## The strain along [0001] under uniaxial stress at which CdSe (wurtzite) reaches a given transverse strain

Target: a transverse strain of 1.0 % for CdSe (wurtzite), within 0.1 %. Variable: strain along [0001] under uniaxial stress. Method: PBE+D3 in VASP. Only the following settings are available: -3, -1.5, +1.5 and +3 %.

The first run is at +1.5 %. It gives -0.5 %. Because a crystal that is stretched in one direction usually shrinks across it and the current value is too low, the next setting to try is -1.5 %. This yields 0.5 %. By a linear estimate the target lies near -3.0 %. The nearest setting available is -3 %. Result: 1.0 %. The tolerance is met. The search stops here.